**Finding the share of Ir replaced by Rh that gives Ir (fcc) a target density**

The target here is a density of 17.4 g/cm³ for Ir (fcc), accepted within 0.5 g/cm³. Runs at different values of the share of Ir replaced by Rh are calculated with PBE in CP2K until one meets it. Only the settings 0, 25, 50, 75 and 100 % can be computed.

A first run is made at 100 %. It gives 12.1 g/cm³.

The first run used the setting at one end of the available range, and its result was too low. Only settings on one side of it remain, so the next run uses 50 %, which gives 17.2 g/cm³. That is close enough to the target of 17.4 g/cm³, and the search stops after two runs.